Among 12 crystals that contain cadmium, we look for a formation energy of -0.883 eV/atom with a tolerance of 0.040 eV/atom. The formation energy of each candidate is calculated with PBEsol in VASP, one at a time. Each candidate's mean nearest-neighbour distance is known from earlier calculations. The values are:

```
candidate	structure	mean nearest-neighbour distance (Å)
Zn3Cd5Te2Se2S4	Cm	2.4507
CdAsP	I2_12_12_1	2.4203
Cd4S3O	Pm-3m	2.6315
Mg7CdTe2Se2S4	Pm	2.5102
Cd3Te2S	I4/mmm	2.7784
Ga2CdSnSb4	Cm	2.6861
CdSn3Te4	P-43m	2.9279
CdPtS2	P4/mmm	2.5782
CdGePbS4	I-4	2.3582
Mg2Cd2Te3S	Pmm2	2.6374
Cd5CuO6	P31m	2.0886
Zn2CdO3	Cmc2_1	2.0082
```

Among crystals that contain cadmium, a larger mean nearest-neighbour distance mostly goes with a higher formation energy, as earlier results show. We use this to choose among the candidates.

Starting with CdPtS2, we obtain -0.197 eV/atom.

This is too high, so the next candidate should have a smaller mean nearest-neighbour distance. We take Cd5CuO6, whose mean nearest-neighbour distance is 2.0886 Å. It gives -0.886 eV/atom.

The value is within the tolerance. This crystal is therefore the one sought, and the search ends after two runs.